We have 14 crystals of space group C2/m. We want one with a Debye temperature of 164.5 K, give or take 20.0 K. Each candidate is calculated separately with MACE-MPA-0 in MACE. Earlier calculations give the volume per atom of each candidate. The table below lists these values.

| candidate | volume per atom (Å³) |
|---|---|
| CoCu5 | 11.8 |
| GaIn2Te3 | 29.4 |
| Co5NiIr2 | 12.1 |
| TiO2 | 12.3 |
| Cs2CuAuO2 | 29.1 |
| Y2Si2O7 | 13.5 |
| NbAlO4 | 12.3 |
| MgZnCdO3 | 11.2 |
| Ta4NbMo | 17.7 |
| HfTa2Mo2C5 | 11.2 |
| LaLuTl2S4 | 27.8 |
| Ta6WC7 | 11.1 |
| Co3Cu | 11.2 |
| Y2ScAu3O6 | 16.2 |

Here is a useful pattern from earlier results. Among crystals of space group C2/m, the Debye temperature is mostly lower when the volume per atom is larger. This guides the search. We start with MgZnCdO3. The calculation gives 435.4 K. The value lies above the target. The next candidate should have a larger volume per atom. Ta4NbMo has 17.7 Å³, and it gives 239.1 K. This result is too high. So we pick a crystal with a larger volume per atom. We choose LaLuTl2S4, whose volume per atom is 27.8 Å³. It gives 200.7 K. The target is lower than this. We move to a crystal with a larger volume per atom. That is GaIn2Te3, at 29.4 Å³. The result is 175.6 K. Here we have found the crystal we were looking for. No more candidates need checking.